## Searching crystals of space group P6/mmm for a target elastic constant C44

We look for an elastic constant C44 of 13.5 GPa, within 3.0 GPa, among 12 crystals of space group P6/mmm. One crystal is calculated at a time. The method is MACE-MPA-0, and the program is MACE. Previously calculated values of the volume per atom are shown below. Each row is one candidate.

| candidate | volume per atom (Å³) |
|---|---|
| ThNi2 | 18.326 |
| ScFe5 | 13.592 |
| ThCu2 | 19.707 |
| GdRu3Si2 | 16.459 |
| BaLi9Co2 | 19.356 |
| NbIr6Ge6 | 15.796 |
| GaCo3Ge2 | 13.931 |
| LiZn3B | 14.461 |
| GaRh3Ge2 | 16.836 |
| BaGe5 | 23.295 |
| TaB2 | 9.221 |
| GaIr3Ge2 | 17.115 |

Earlier results for crystals of space group P6/mmm show a trend. Those with a larger volume per atom mostly have a lower elastic constant C44. This trend guides the choice of candidates.

1. Candidate one is NbIr6Ge6. Its calculated elastic constant C44 is 24.1 GPa.
2. The value is too high. The next crystal, GdRu3Si2, has a larger volume per atom of 16.459 Å³. The result is 77.4 GPa.
3. This goes against the rule of thumb. GdRu3Si2 moved the result away from the target. Factors other than the volume per atom play a part. Since the last result was too high, a candidate with a larger volume per atom was taken. For BaLi9Co2 (19.356 Å³), 8.2 GPa was obtained.
4. The value is too low. The next crystal, ThNi2, has a smaller volume per atom of 18.326 Å³. The result is 12.0 GPa.

The value for ThNi2, 12.0 GPa, is within the tolerance. The search is complete.